**The share of Al replaced by In at which Al2S3 (R-3c) attains a chosen transverse speed of sound**

Using MACE 0.3.16 with MACE-MPA-0, we looked for the share of Al replaced by In at which Al2S3 (R-3c) attains a transverse speed of sound of 2.8 km/s, accepting results within 0.1 km/s. Runs are available at 0, 25, 50, 75 and 100 % and at no other settings.

Our first calculation was done at 25 %. It yields 3.3 km/s. The value lies above the target. With only one point we cannot tell the direction, so we tried 75 % next and obtained 2.4 km/s. From a straight line through the last pair of results, the target should be reached near 53 %. The nearest setting available to us is 50 %, and it yields 2.8 km/s. This meets the target of 2.8 km/s within the tolerance, which concludes the search.